The search concerned IrTe6Br3 (R-3c): at which strain along [0001] under uniaxial stress would its minimum direct gap be 1.699 eV, within 0.004 eV? It was carried out with HSE06@PBE in GPAW. The calculations started from structures that had already been relaxed with r2SCAN+rVV10. Only the settings -0.75, 0, +0.75 and +1.5 % were open to calculation.

Starting at 0 %, the calculation gave 1.756 eV.

As the result lay above the target and the direction was not yet known, a second run was made at −0.75 %. This gave 1.783 eV.

The last two runs, joined by a straight line, pointed to about +1.58 %. The next run was therefore made at +1.5 %, the nearest setting available, and gave 1.698 eV.

With this value inside the tolerance, the search was complete after three runs.